## The thickness of a film with (11-20) faces at which Ti (P6/mmm) reaches the target work function

This search looks for the thickness of a film with (11-20) faces at which the work function of Ti (P6/mmm) equals 4.499 eV, with a tolerance of 0.010 eV. The calculations are done with PBEsol in Quantum ESPRESSO. The accessible settings are limited to 4.5, 6.8, 9 and 11.3 Å.

A first calculation at 4.5 Å yields 4.009 eV. A value too low at the extreme setting leaves settings on one side only. Of these, 9 Å comes next. Its result is 4.473 eV. The last step went the right way but not far enough. The next run, at 11.3 Å, gives 4.501 eV. With the target at 4.499 eV, the result falls within the tolerance. The search therefore stops.

All runs are collected in the following table, in chronological order.

```
thickness (Å)  work function (eV)
4.5                         4.009
9                           4.473
11.3                        4.501
```